We look for the biaxial strain in the (0001) plane at which MoTeS (R3m) has a mean nearest-neighbour distance of 2.5369 Å, within 0.0020 Å. The runs use PBE+D3(BJ) in VASP 6.6.1. Only the following settings are available for calculation: -3, -1.5, 0, +1.5 and +3 %.

A first calculation at 0 % returns 2.5160 Å. With the value too low, the next setting is chosen on the side indicated by physics: stretching a crystal usually moves its atoms apart. This gives +1.5 %, with the result 2.5267 Å. From the last two runs, a straight line puts the target near +2.9 %. Taking the closest setting, +3 %, gives 2.5382 Å. The deviation from the target 2.5369 Å is within the tolerance. The search ends here.

For reference, the runs are tabulated here in the order in which they were carried out.

```
strain (%)	mean nearest-neighbour distance (Å)
0	2.5160
1.5	2.5267
3	2.5382
```